**Which biaxial strain in the (0001) plane gives B6P (R-3m) the wanted minimum direct gap**

At which biaxial strain in the (0001) plane does the minimum direct gap of B6P (R-3m) reach 2.417 eV, within 0.007 eV? We answer this with WC calculations in Quantum ESPRESSO 7.5. The search is limited to the settings -1.2, 0, +1.2 and +2.4 %.

A first run at -1.2 % returns 2.478 eV. Because the first run already sits at an extreme setting and its value is too high, the search can only move in one direction. The next run takes +1.2 % and yields 2.376 eV. A straight line through the last two runs reaches the target at about +0.2 %. The nearest available setting is 0 %, which gives 2.421 eV. The result matches the target of 2.417 eV within the tolerance, and the search stops after three runs.